The share of Bi replaced by Sb at which LaBi (rock salt) reaches the target maximum zone-centre vibration frequency

For LaBi (rock salt), the maximum zone-centre vibration frequency is to be brought to 125 cm⁻¹, within 1 cm⁻¹, by varying the share of Bi replaced by Sb. Calculations with PBE in Quantum ESPRESSO 7.5 supply the values. Calculations are available only at 0, 25, 50, 75 and 100 %.

A first calculation at 100 % yields 130 cm⁻¹. A value too high at the extreme setting leaves settings on one side only. Of these, 50 % comes next. Its result is 121 cm⁻¹.

A linear estimate from the last two results puts the target near 72 %. The closest setting available, 75 %, gives 125 cm⁻¹. With the target at 125 cm⁻¹, the result falls within the tolerance. The search therefore stops.